Calculations with PET-MAD-S 1.6, run in UPET, were set up to find the strain along [100] under uniaxial stress at which the volume per atom of Li4ZrS3O (Cmc2_1) reached 17.61 Å³, give or take 0.01 Å³. Only a fixed set of settings was available for the simulations: -1.6, -0.8, 0, +0.8 and +1.6 %.

The first run, at +1.6 %, gave 17.68 Å³.

With the current value too high, the search drew on a basic fact: stretching a crystal usually gives it more volume. Following it, the next run was made at +0.8 % and gave 17.61 Å³.

That was close enough to 17.61 Å³, and the search ended after two runs.